Using Quantum ESPRESSO 7.5 with PBEsol, we look for the biaxial strain in the (001) plane at which the mean nearest-neighbour distance of MnCoNi6 (P4/mmm) comes to 2.4257 Å, to within 0.0010 Å. At settings other than -1.6, -0.8, 0, +0.8 and +1.6 %, no runs can be done.

With 0 % as the starting point, the value is 2.4484 Å. So far the result is too high. Because stretching a crystal usually moves its atoms apart, the search turns to -1.6 %. The run there gives 2.4259 Å. This falls within the tolerance, so the search for 2.4257 Å ends with two runs.